Strain along [0001] under uniaxial stress and the volume per atom of Zr2HfNbN4 (R3m)

Problem: determine the strain along [0001] under uniaxial stress that gives Zr2HfNbN4 (R3m) a volume per atom of 11.734 Å³ ± 0.005 Å³. Method: MACE-MPA-0, as run in MACE. Only the settings -1.5, -0.75, 0, +0.75 and +1.5 % can be computed.

We begin at +1.5 %, which yields 11.838 Å³. The value so far is too high. Since stretching a crystal usually gives it more volume, the next setting is +0.75 %, which gives 11.812 Å³. A straight line through the last two runs reaches the target at about -1.50 %. The nearest available setting is -1.5 %, which gives 11.736 Å³. Since this value is within the tolerance, no further run is needed. In total, the search took three runs.

The following table gives the runs in the sequence in which they were carried out.

| strain (%) | volume per atom (Å³) |
|---|---|
| 1.5 | 11.838 |
| 0.75 | 11.812 |
| -1.5 | 11.736 |